### Finding the pressure that gives Al3Ga2InN6 (Cm) the wanted density

Task: find the pressure at which the density of Al3Ga2InN6 (Cm) reaches 5.299 g/cm³, within 0.020 g/cm³. We answer this with PBE calculations in VASP 6.6.1. The available settings are 0, 4, 8 and 16 GPa. No other values can be used.

At 0 GPa, the first run gives 4.900 g/cm³.

With 4 GPa we get 5.011 g/cm³. We chose this setting because the last value was too low and pressure raises the density.

A linear estimate from the last two runs gives about 14.4 GPa. The nearest setting available is 16 GPa. There we get 5.304 g/cm³.

We are close enough to 5.299 g/cm³ now, so we stop. In total we made three runs.